### Matching a wanted band gap within crystals that contain indium

Search over 11 crystals that contain indium for a band gap of 1.39 eV, within 0.05 eV. One LDA calculation per candidate, run in Quantum ESPRESSO. The crystal structures had been relaxed with PBE before these calculations. The table lists the mean atomic mass, known beforehand, for each candidate.

| candidate | mean atomic mass (u) |
|---|---|
| Y2ScInN4 (C2/m) | 49 |
| Sc2AlIn2N5 (Imm2) | 42 |
| Al3In2BN6 (P3m1) | 34 |
| InNO4 (P3_221) | 32 |
| InCuO2 (P6_3/mmc) | 53 |
| ScAl2InN4 (P3m1) | 34 |
| GaInO3 (R32) | 47 |
| YIn5N6 (C2/m) | 62 |
| In2SbAs (P-4m2) | 107 |
| InCu2 (P6_3/mmc) | 81 |
| In5Sb3As2 (R3m) | 109 |

In earlier results for crystals that contain indium, mean atomic mass and band gap mostly move in opposite directions: a higher mean atomic mass goes with a smaller band gap. The next candidate is chosen on that basis.

GaInO3 is calculated first and gives 1.30 eV. Too low. Sc2AlIn2N5, whose mean atomic mass is 42 u, is lower in mean atomic mass and gives 1.34 eV. This crystal is the one that was looked for, and the search ends.